Calculations with PET-OMat-S in UPET are used to find the strain along [110] under uniaxial stress at which the volume per atom of Ti2N (rutile) is 12.47 Å³, within 0.01 Å³. The available runs are restricted to -1.5, -0.75, 0, +0.75 and +1.5 %, and no intermediate settings can be computed.

A first calculation at 0 % gives 12.44 Å³.

The current value is too low. It is known that stretching a crystal usually gives it more volume. The search therefore moves to +0.75 %, which yields 12.49 Å³. Neither 0 % nor +0.75 % gives a result within the tolerance, although they are neighbouring settings and the target, 12.47 Å³, lies between their results. The closest result is 12.49 Å³, for +0.75 %. A linear estimate places the target at about +0.45 %.